Here we search 17 crystals of two elements for a volume per atom of 26.4 Å³ within 1.0 Å³. We run r2SCAN+D3(BJ) calculations in GPAW 26.7.0, one candidate after the other. To guide the search we use the mean atomic mass, already known for each candidate and listed below.

| candidate | mean atomic mass (u) |
|---|---|
| NbSe2 (P6_3/mmc) | 83.62 |
| GeS2 (P6_3/mmc) | 45.58 |
| Rb2Te (antifluorite) | 99.51 |
| CaS (rock salt) | 36.07 |
| InSe (C2/m) | 96.90 |
| SnO2 (Fd-3m) | 50.24 |
| MoS2 (R3m) | 53.36 |
| CdO (rock salt) | 64.20 |
| Te2Se (C2) | 111.39 |
| ZrSe2 (I4_1/amd) | 83.06 |
| P4S5 (P2_1/m) | 31.58 |
| PbI2 (P3m1) | 153.67 |
| TiS2 (P6_3/mmc) | 37.33 |
| GaSe (NiAs type) | 74.35 |
| GaN (NiAs type) | 41.87 |
| SnO (P4/nmm) | 67.35 |
| AlP (WC type) | 28.98 |

For crystals of two elements, earlier results give a useful rule: the mean atomic mass and the volume per atom mostly rise together, so a higher mean atomic mass points to a larger volume per atom. We let this guide the search.

Our first calculation is for GaN, with a result of 9.6 Å³. That is too low, so we turn to a crystal with a higher mean atomic mass: Rb2Te, with 99.51 u. It gives 50.8 Å³. The linear estimate gives a mean atomic mass of about 65.37 u. The nearest candidate left is CdO, whose mean atomic mass is 64.20 u, and its result is 12.9 Å³. Drawing a straight line through the two latest results, we expect the target at a mean atomic mass of about 76.78 u. We take GaSe, at 74.35 u, and obtain 20.3 Å³. A straight line through the last two results puts the target at a mean atomic mass of about 82.72 u. Of the candidates left, ZrSe2 comes nearest, with 83.06 u, and it gives 26.1 Å³. This crystal is the one we were looking for, since its result lies within the tolerance of the target.